# Searching crystals of space group Cmmm that contain fluorine for a wanted shear modulus

We have 13 crystals of space group Cmmm that contain fluorine. We want one with a shear modulus of 26.02 GPa, give or take 1.00 GPa. Each candidate is calculated in turn with SevenNet-0 in SevenNet. For each candidate, earlier calculations provide the mean nearest-neighbour distance. These values are collected below.

\begin{tabular}{lr}
\hline
candidate & mean nearest-neighbour distance (Å) \\
\hline
NbSb2O7F & 1.9969 \\
CoNiF4 & 2.0288 \\
NiAgF4 & 2.0462 \\
MgCoF4 & 2.0278 \\
FeCoF4 & 2.0473 \\
Na2PrTe2F & 2.8554 \\
Na2YS2F & 2.4979 \\
MnFeF4 & 2.0919 \\
CoPdF4 & 2.0552 \\
Na2YSe2F & 2.5892 \\
MgZnF4 & 2.0278 \\
FeNiF4 & 2.0190 \\
Na2YTe2F & 2.7583 \\
\hline
\end{tabular}

Among crystals of space group Cmmm that contain fluorine, a larger mean nearest-neighbour distance mostly goes with a lower shear modulus. Earlier results show this. It guides which candidate to try next.

We calculate NbSb2O7F first. Its shear modulus is 100.86 GPa. Above the target, so we move to a larger mean nearest-neighbour distance. Na2YTe2F (2.7583 Å) yields 15.90 GPa. Linear estimate from the last two results: mean nearest-neighbour distance about 2.6676 Å. Closest remaining candidate Na2YSe2F (2.5892 Å) gives 23.70 GPa. The linear estimate from the last two results is a mean nearest-neighbour distance of about 2.5389 Å. Among the remaining candidates, Na2YS2F is nearest, with 2.4979 Å. The result is 21.96 GPa. This goes against the rule of thumb: Na2YS2F lies further from the target. The mean nearest-neighbour distance alone does not decide the outcome. We go on. We are below the target. We pick a crystal with a smaller mean nearest-neighbour distance. That is MnFeF4, with 2.0919 Å, and it gives 21.67 GPa. MnFeF4 did not behave as the rule of thumb predicts. Its result is further from the target. The mean nearest-neighbour distance is only part of the picture. We are below the target. We pick a crystal with a smaller mean nearest-neighbour distance. That is CoNiF4, with 2.0288 Å, and it gives 25.97 GPa. This is the crystal we were looking for. Its result matches the target, 26.02 GPa.